### Target volume per atom for CdTe (zinc blende): a search over strain along [110] under uniaxial stress

This workflow looks for the strain along [110] under uniaxial stress that brings the volume per atom of CdTe (zinc blende) to 34.65 Å³, allowing a deviation of 0.03 Å³, and answers the question with r2SCAN calculations in GPAW. No runs can be made between the listed settings, which are -2.4, -1.2, 0, +1.2 and +2.4 %.

The first run, at +1.2 %, gives 35.08 Å³. The latest result is too high. The next setting is taken from the side indicated by the fact that stretching a crystal usually gives it more volume, so the search proceeds to 0 %, where the value is 34.95 Å³. Following a straight line through the previous two runs, the target should lie near −2.8 %. The nearest setting that can be used is −2.4 %, and it yields 34.65 Å³. The value is close enough to the target, and the workflow ends the search at this point.